# On the choice of biaxial strain in the (0001) plane for a specified basal-plane product of resistivity and mean free path in PdTe (NiAs type)

This section determines, by calculation with PBEsol in the unnamed code, the biaxial strain in the (0001) plane that gives PdTe (NiAs type) a basal-plane product of resistivity and mean free path of 11.73 ×10⁻¹⁶ Ω m² to within 0.06 ×10⁻¹⁶ Ω m². At settings other than -1.5, -0.75, 0, +0.75 and +1.5 %, no runs could be done.

The calculation at −1.5 % serves as a starting point and gives 12.70 ×10⁻¹⁶ Ω m².
At the outermost setting the first result exceeds the target. The remaining candidates all lie on one side of it, so 0 % follows, with the result 11.71 ×10⁻¹⁶ Ω m².
The deviation from the target is now within the tolerance, and the search is concluded.
By interpolation between the runs, the setting that gives exactly 11.73 ×10⁻¹⁶ Ω m² is about −0.030 %.